### A screen of crystals of four elements by mean nearest-neighbour distance

To find which of 11 crystals of four elements reached a mean nearest-neighbour distance of 2.104 Å, within 0.020 Å, candidates were calculated singly with MACE-MPA-0 in MACE 0.3.16.

The known mean atomic mass of the candidates is shown in the following table.

```
candidate,structure,mean atomic mass (u)
ZrTiNbN3,P3m1,45.67
Cr4CdFeS8,F-43m,45.19
ZrMn2SnO6,R3,41.58
ZnAlGaO4,Imma,32.30
SrHfCO,P3m1,73.53
In2Ag4SnSb,Pmm2,112.70
BaTiS2O,P4/mmm,53.06
LaCdPO,R-3m,74.57
Ga2FeMoGe2,P-4m2,72.75
Nb3Pd4WSi4,Pm,83.38
PdPt5SiGe2,Amm2,139.46
```

Among crystals of four elements, a higher mean atomic mass had mostly gone together with a larger mean nearest-neighbour distance in earlier results. The search made use of this.

ZrTiNbN3 was calculated first. Its mean nearest-neighbour distance came to 2.193 Å. That was too high, so the next candidate had a lower mean atomic mass: ZnAlGaO4, with 32.30 u. It gave 1.955 Å. A linear estimate from the last two results pointed to a mean atomic mass of roughly 40.67 u. The closest candidate left was ZrMn2SnO6 (41.58 u), which gave 2.098 Å. That was close enough to 2.104 Å, so this crystal was the one the search had been looking for. It took three runs.